Searching crystals that contain selenium for a target minimum direct gap

We search 11 crystals that contain selenium for a minimum direct gap of 2.82 eV, with a tolerance of 0.08 eV, calculating one candidate at a time with PBE0@PBE in GPAW. Each crystal structure was first relaxed with PBE+D3(BJ), and the calculations were then performed on the relaxed structures. The following table gives the known mean atomic mass for each candidate.

| candidate | mean atomic mass (u) |
|---|---|
| GaSe (P6_3/mmc) | 74.35 |
| Bi2Sb2Se3S3 (Cm) | 99.46 |
| Ga2TeSe (P-3m1) | 86.50 |
| W4SeS7 (Pm) | 86.56 |
| GaIn3Se3S (Pm) | 85.39 |
| Bi4Te5Se (Pm) | 155.29 |
| Ga2TeSe (P-6m2) | 86.50 |
| GaInSe2 (P-3m1) | 85.62 |
| W3MoSe12 (P4) | 99.70 |
| K4SrSe2F2 (P4/mmm) | 48.88 |
| Sb4Te4SeS (Cm) | 110.85 |

Previous work on crystals that contain selenium shows that a higher mean atomic mass mostly comes with a smaller minimum direct gap, which gives us a sensible order in which to try the candidates. We start with Bi2Sb2Se3S3. Its minimum direct gap is calculated to be 0.64 eV. Since the value is too low, we try K4SrSe2F2, whose mean atomic mass is lower at 48.88 u. The result is 2.94 eV. Since the value is too high, we try GaSe, whose mean atomic mass is higher at 74.35 u. The result is 2.31 eV. Over three runs, no crystal matched. Taking the results and the search rule together, the mean atomic mass of the crystal sought ought to lie between 48.88 u and 74.35 u. No candidate left untried has a value in that range, so the search ends here. The best result was 2.94 eV, for K4SrSe2F2.